# Finding the strain along [1-100] under uniaxial stress at which Cd6Te4SeS (P3) reaches a target density

To find the strain along [1-100] under uniaxial stress that brings the density of Cd6Te4SeS (P3) to 5.665 g/cm³ (tolerance 0.004 g/cm³), we ran a series of PET-OMAD-S calculations in UPET 0.3.1. Within this study, runs can be made at -2.4, -1.2, 0, +1.2 and +2.4 % and at no other setting.

Our initial setting of 0 % gives 5.701 g/cm³. At this stage the result was too high. It is known that stretching a crystal usually lowers its density, so +1.2 % was chosen next, giving 5.681 g/cm³. The linear estimate from the last two runs is about +2.2 %. Choosing the nearest setting, +2.4 %, gives 5.664 g/cm³. This lies within the tolerance, and the search for 5.665 g/cm³ ended after three runs.